We are looking for a crystal among 8 films with (111) faces with a net spin moment per atom of 2.34 μB, give or take 0.04 μB. Each candidate is calculated in turn with AM05 in SIESTA 5.4.2. The crystal structures had been relaxed with PBEsol before these calculations.

From previous calculations, we already know the density of states near the Fermi level of every candidate. They are listed below.

| candidate | crystal structure | film | DOS within 0.2 eV of the Fermi level (states/eV per atom) |
|---|---|---|---|
| FeCo(111) | – | 8 Å, Fe at the surface | 1.3 |
| Fe2Ni3Pt3(111) | – | 8 Å, Pt at the surface | 0.8 |
| FeNi3(111) | – | 8 Å, Ni at the surface | 0.8 |
| Co(111) | – | 8 Å, Co at the surface | 0.8 |
| CoAu(111) | – | 8 Å, Au at the surface | 0.4 |
| CoPd(111) | – | 8 Å, Pd at the surface | 0.9 |
| Fe(111) | bcc | 8.9 Å | 1.2 |
| Fe2Co3Ni3(111) | – | 8 Å, Co at the surface | 1.0 |

The choice is guided by a trend seen in earlier results for films with (111) faces: the ones with a higher density of states near the Fermi level mostly have a larger net spin moment per atom.

Our first calculation is for CoAu(111). The result is 0.82 μB. Too low, so the next candidate should have a higher density of states near the Fermi level. We take Fe(111) (1.2 states/eV per atom) and get 2.34 μB. So this crystal matches within the tolerance, and the search stops here.